Screening crystals that contain titanium for a chosen mean nearest-neighbour distance

We search 10 crystals that contain titanium for one with a mean nearest-neighbour distance of 2.72 Å, within 0.03 Å. Each candidate is calculated separately with PET-MAD-S 1.6 in UPET 0.3.1. The mean atomic mass of each candidate is already known:

```
candidate	structure	mean atomic mass (u)
TiAl4Mo	Amm2	42.0
TiTa	Pmm2	114.4
TiCuAgRu	I-4m2	80.1
TiNbC	P3m1	50.9
HfTiPb2O6	I4mm	73.7
TiTaRe2	P2/m	150.3
HfTiSi4	Amm2	56.4
Ti2O3	R-3c	28.7
ZrTiNb2N4	I-4m2	47.6
Ti2Cd	I4/mmm	69.4
```

Among crystals that contain titanium, mean atomic mass and mean nearest-neighbour distance mostly rise together: a higher mean atomic mass tends to mean a larger mean nearest-neighbour distance. This guides our choice.

For TiAl4Mo, the first candidate, the mean nearest-neighbour distance is 2.67 Å. That falls short. A higher mean atomic mass should help, so we take ZrTiNb2N4 with 47.6 u. It yields 2.18 Å. This breaks the rule of thumb: ZrTiNb2N4 lands further from the target. The mean atomic mass is only a rough guide. The search goes on. Since the result is too low, the next candidate has a higher mean atomic mass: TiCuAgRu, at 80.1 u, giving 2.57 Å. Since the result is too low, the next candidate has a higher mean atomic mass: TiTa, at 114.4 u, giving 2.72 Å. This crystal fits, and the search is done after four runs.